The target was a volume per atom of 30.08 Å³, within 0.20 Å³, among 12 crystals of four elements. Calculations used PBE in Quantum ESPRESSO, one candidate at a time. The mean atomic mass of each candidate was already known and is listed below.

```
candidate	structure	mean atomic mass (u)
Ti3CoPd2Ge3	Amm2	70.4
Al4NiCu2Pt	Pmm2	61.1
Li2MgSiO4	P-3m1	16.3
Ga3InSb3As	Amm2	95.5
TiNb4C2N3	R-3m	48.6
Ca2TiMoO6	Fm-3m	32.0
AlGaCu2O4	P2/m	36.0
AlIn2B5N8	P3m1	26.4
MgV2SnO8	Amm2	31.1
LaZrNO2	Pmma	55.2
Sr2VBiO6	I4/m	53.1
Mn2BiSbO6	R3	53.7
```

The choice of candidates followed a trend seen in earlier results for crystals of four elements: where the mean atomic mass was higher, the volume per atom was mostly larger as well.

Candidate 1, LaZrNO2, gave a volume per atom of 14.61 Å³. Below target, so the search moved to a higher mean atomic mass: Ga3InSb3As (95.5 u) gave 29.99 Å³. With this result inside the tolerance, the crystal was identified and no further candidates were examined. The search used two runs.